Calculations with SevenNet-0 in SevenNet determine the biaxial strain in the (11-20) plane that brings the volume per atom of Cu3TeS3Cl (R3m) to 20.595 Å³ within 0.010 Å³. Calculations can be run at -0.5, 0, +0.5 and +1 % and at no other settings.

At 0 % the value is 20.479 Å³.

It is known that stretching a crystal usually gives it more volume. With the value too low, this favours +1 %, which gives 20.683 Å³.

By a straight line through the last two runs, the target lies at about +0.57 %. Run at +0.5 %, the nearest available: 20.596 Å³.

The search is complete after three runs, as this result lies within tolerance.